Adjusting biaxial strain in the (001) plane to reach a target strain normal to the plane in VO2 (rutile)

The question is: what biaxial strain in the (001) plane brings the strain normal to the plane of VO2 (rutile) to -1.075 %, to within 0.100 %? The calculations use PBE in VASP 6.6.1. The available settings are -2.4, -1.2, +1.2 and +2.4 %. Values between them cannot be run.

We start at -2.4 %. The result is 1.826 %.

The next run uses +1.2 % and gives -0.725 %. This choice follows from two facts: the value so far is too high, and a crystal that is stretched in a plane usually gets thinner across it.

The last step went the right way but not far enough. The next run is further on, at +2.4 %. It gives -1.364 %.

The target of -1.075 % lies between the results of +1.2 % and +2.4 %. These two settings are neighbours, so there is nothing left to try between them, and neither result is within the tolerance. The closer result belongs to +2.4 %, at -1.364 %. By linear interpolation, the target would be reached at about +1.9 %.